The task is to find which of 10 crystals of space group P6_3/m has a density of 1.96 g/cm³, within 0.09 g/cm³. The density is calculated for one candidate at a time with PET-OMat-S in UPET. The table below gives the known mean atomic mass for every candidate.

| candidate | mean atomic mass (u) |
|---|---|
| LaCl3 | 61 |
| TlFe3Te3 | 108 |
| Mg3Ge | 36 |
| Ge3P4 | 49 |
| Ge3As4 | 74 |
| Sn3As4 | 94 |
| Ge3Sb4 | 101 |
| V3S4 | 40 |
| Mg3Si | 25 |
| Ge3N4 | 39 |

In crystals of space group P6_3/m, the density is mostly higher when the mean atomic mass is higher, as earlier results show. The search uses this trend to pick candidates.

1. The first candidate is Ge3As4, with a density of 4.45 g/cm³.
2. Since the value is above the target, a crystal with a lower mean atomic mass is chosen next. This is Mg3Si, at 25 u, and it gives 2.02 g/cm³.

That is within the tolerance, which ends the search with this crystal.